# Setting the density of Si (diamond) by adjusting the share of Si replaced by Ge

We want the share of Si replaced by Ge at which Si (diamond) has a density of 2.33 g/cm³, give or take 0.10 g/cm³, and find it with PBEsol in GPAW. Any answer must be taken from the settings that can actually be run, which are 0, 12.5, 62.5, 87.5 and 100 %.

The first run, at 100 %, gives 5.24 g/cm³. With the first run at the end of the available range and its result too high, the search can only move one way. Next is 62.5 %, which gives 4.26 g/cm³.

Since the last step fell short of the target while moving the right way, we continue to 12.5 %. The result is 2.73 g/cm³. The result moved towards the target without reaching it, so 0 %, further along, is next. It yields 2.32 g/cm³. That is within the tolerance, and the search is complete.